Target: a minimum direct gap of 1.12 eV ± 0.01 eV for ZnTe (P6_3mc). Parameter varied: biaxial strain in the (0001) plane. Method: PBEsol+D3(BJ), PySCF 2.15.1. No relaxation was performed at this stage. The structures had already been relaxed with r2SCAN. Calculations can be carried out at the following settings only: -1, 0, +1 and +2 %.

Run 1, at 0 %, gives 1.18 eV. The result lies above the target. A single run cannot indicate the direction of change, so a second is made at +2 %, returning 0.99 eV.

The last two runs, joined by a straight line, place the target at about +0.6 %. At +1 %, the nearest setting available, the result is 1.12 eV. That lies within the tolerance, and no further runs are needed.